Searching crystals that contain tin for a chosen maximum zone-centre phonon frequency without LO shift

Among 12 crystals that contain tin, we look for one with a maximum zone-centre phonon frequency without LO shift of 707 cm⁻¹, within 30 cm⁻¹. The maximum zone-centre phonon frequency without LO shift is calculated with PBEsol using VASP 6.6.1, for one candidate after another. Each candidate's volume per atom has been calculated before, and the values are summarised below.

```json
[
  {"candidate": "CsLaSn2O6", "structure": "P4/mmm", "volume per atom (Å³)": 13.88},
  {"candidate": "SnF3", "structure": "Fm-3m", "volume per atom (Å³)": 20.49},
  {"candidate": "Si9Sn", "structure": "Imm2", "volume per atom (Å³)": 21.24},
  {"candidate": "AuSn3", "structure": "Cu3Au type", "volume per atom (Å³)": 23.65},
  {"candidate": "Sr4SnPbO8", "structure": "C2/m", "volume per atom (Å³)": 15.45},
  {"candidate": "Na2SnTeO6", "structure": "R-3", "volume per atom (Å³)": 11.72},
  {"candidate": "TaCo2Sn", "structure": "Heusler", "volume per atom (Å³)": 14.03},
  {"candidate": "TiSnO4", "structure": "I4_1/amd", "volume per atom (Å³)": 12.11},
  {"candidate": "SrLi2SnS4", "structure": "I-42m", "volume per atom (Å³)": 21.65},
  {"candidate": "PbSnS2", "structure": "Pmm2", "volume per atom (Å³)": 24.89},
  {"candidate": "Tl4SnS4", "structure": "P-43m", "volume per atom (Å³)": 28.54},
  {"candidate": "Sr2ZrSnO6", "structure": "Fm-3m", "volume per atom (Å³)": 13.75}
]
```

The choice is guided by earlier results for crystals that contain tin. In these, a larger volume per atom mostly comes with a lower maximum zone-centre phonon frequency without LO shift. The search starts with Sr4SnPbO8, which gives 676 cm⁻¹. That is too low, so the next candidate should have a smaller volume per atom: CsLaSn2O6, at 13.88 Å³. It gives 698 cm⁻¹. With this result the search ends: this crystal is the one that was looked for.